**Setting the lattice parameter c of TiSi (Pnma) by adjusting the share of Ti replaced by Sc**

At which share of Ti replaced by Sc does the lattice parameter c of TiSi (Pnma) come to 5.0518 Å, within 0.0040 Å? This is determined here with PBE calculations carried out in Quantum ESPRESSO. It should be kept in mind that the runs are restricted to the settings 0, 6.25, 12.5 and 25 %.

Starting at 25 %, the calculation returns 5.0953 Å. With the first run at an extreme setting and its value too high, all remaining choices lay on one side. Of these, 6.25 % was taken next. Its result was 5.0278 Å. A straight line through the last two results reaches the target at about 12.9 %. The nearest available setting is 12.5 %, which gives 5.0537 Å. This run, at 12.5 %, reaches the target with 5.0537 Å, and the search concludes after three runs.